**Screening of crystals that contain antimony for a target transverse speed of sound**

A transverse speed of sound of 2.730 km/s, within 0.040 km/s, is the target for a search among 10 crystals that contain antimony. Each candidate is calculated in turn with r2SCAN in the unnamed plane-wave code. Values of mean atomic mass, already known, are tabulated for the candidates below.

```
candidate              mean atomic mass (u)
GaIn2Sb3 (Imm2)                      110.77
AlGa3Sb4 (P-4m2)                      90.40
Ga2SbP (Pmc2_1)                       73.05
Ga6Sb3As2P (P3m1)                     80.37
MgZnSi2Sb2As2 (C2)                    67.40
Ga3InSb4 (Amm2)                      101.38
Al3In3SbAs2P3 (Pm)                    65.83
MnPtSb (half-Heusler)                123.93
In2SbP (R-3m)                         95.59
AlGaSbP (P222_1)                      62.36
```

A trend is known from earlier results for crystals that contain antimony: a higher mean atomic mass mostly goes with a lower transverse speed of sound. It is applied here to guide the choice.

The search starts with AlGaSbP, which gives 3.142 km/s. As the last value lies above the target, Ga6Sb3As2P, with a higher mean atomic mass of 80.37 u, follows. It yields 2.713 km/s. This crystal is therefore the one sought, and the search ends after two runs.